## Looking through crystals of the WC type for a given c-axis thermal expansion coefficient at 300 K

The task is to find, among 12 crystals of the WC type, one with a c-axis thermal expansion coefficient at 300 K of 12.10 ×10⁻⁶/K (within 0.60 ×10⁻⁶/K). Candidates are calculated one by one using PBEsol in Quantum ESPRESSO.

Here is the bulk modulus of each candidate, from earlier calculations.

| candidate | bulk modulus (GPa) |
|---|---|
| LiPd | 94.84 |
| MoP | 239.14 |
| WN | 409.83 |
| LiIr | 156.84 |
| IrRu | 371.11 |
| TaN | 365.44 |
| MoC | 373.96 |
| LiMg | 25.47 |
| WP | 261.16 |
| AlAg | 106.73 |
| VSe | 152.62 |
| CdPt | 168.10 |

In earlier results for crystals of the WC type, the c-axis thermal expansion coefficient at 300 K was mostly smaller where the bulk modulus was higher. This helps decide which candidate to try. Candidate one is WP, which gives 5.05 ×10⁻⁶/K. That is below the target. A crystal with a lower bulk modulus should help, so VSe (152.62 GPa) is next, giving 11.01 ×10⁻⁶/K. That is too low, so next is a crystal with a lower bulk modulus. This is AlAg, at 106.73 GPa, and it gives 12.02 ×10⁻⁶/K. That fits the target of 12.10 ×10⁻⁶/K. The crystal is found after three runs.